Question: which of 11 crystals of three elements reaches an effective hole mass of 0.24 mₑ, to within 0.02 mₑ? Candidates are run one after another with HSE06 in VASP 6.6.1. Earlier calculations have already provided the band gap for all candidates. They are:

| candidate | band gap (eV) |
|---|---|
| InBN2 (R3m) | 2.05 |
| ZnIn2S4 (P-42m) | 2.58 |
| CaAg2S2 (P-3m1) | 1.87 |
| GaAlAs2 (P3m1) | 1.68 |
| ZnGeN2 (R-3m) | 2.15 |
| MgCd3Se4 (P-43m) | 2.00 |
| LiPbBr3 (cubic perovskite) | 2.12 |
| SrNiO3 (P6_3mc) | 3.08 |
| In2TeSe (Fmmm) | 0.37 |
| KGaS2 (I-42d) | 3.77 |
| Ba3Se2S (Immm) | 2.91 |

In earlier results for crystals of three elements, the ones with a larger band gap have mostly had a larger effective hole mass too. We use this to pick the next candidate. A first calculation for KGaS2 gives an effective hole mass of 0.82 mₑ. Too high. We move to a smaller band gap and try SrNiO3 (3.08 eV), which gives 2.18 mₑ. With SrNiO3, the result moved away from the target instead of toward it. The band gap isn't all that counts, so we go on with the search. Since that is too high, we pick GaAlAs2, whose band gap is smaller at 1.68 eV. Its result is 0.23 mₑ. This is the crystal the search was after, found after three runs.